Setting the band gap of Se2C (rutile): a search over pressure

At which pressure does the band gap of Se2C (rutile) reach 1.8 eV, within 0.1 eV? This is answered with r2SCAN+rVV10 calculations in the unnamed code. The available settings are limited to 0, 1.5, 3, 4.5 and 6 GPa.

The search begins at 6 GPa, with a result of 1.1 eV. The first run used the setting at one end of the range, and its value came out too low. That leaves only the settings on one side, so 3 GPa is tried next. It gives 1.5 eV. Not far enough yet. Continuing in the same direction to 1.5 GPa: 1.9 eV. This meets the target of 1.8 eV within tolerance, so no further runs are needed.